Screening crystals of the CsCl type for a chosen Young's modulus

Among 13 crystals of the CsCl type, I want the one whose Young's modulus comes to 36.32 GPa within 9.00 GPa. The Young's modulus is calculated with revPBE in SIESTA 5.4.2, candidate by candidate. For each candidate the mean nearest-neighbour distance is already known from earlier calculations, as follows.

```
candidate  mean nearest-neighbour distance (Å)
MoSb                                      2.91
AlNi                                      2.52
BaSr                                      4.17
TiRu                                      2.68
LaHg                                      3.38
HfRu                                      2.83
AlRu                                      2.61
YZn                                       3.11
TaNb                                      2.88
ZnCu                                      2.57
ZnAu                                      2.75
WMo                                       2.76
GaRu                                      2.64
```

Earlier results for crystals of the CsCl type show that those with a larger mean nearest-neighbour distance mostly have a lower Young's modulus. I use this to choose the next candidate. I begin with TaNb and get 136.03 GPa. That is above the target. I move to a larger mean nearest-neighbour distance and take LaHg (3.38 Å), which gives 46.69 GPa. Too high, so next a crystal with a larger mean nearest-neighbour distance: BaSr, at 4.17 Å. It gives 32.76 GPa. This is the crystal I was looking for, and the search ends after three runs.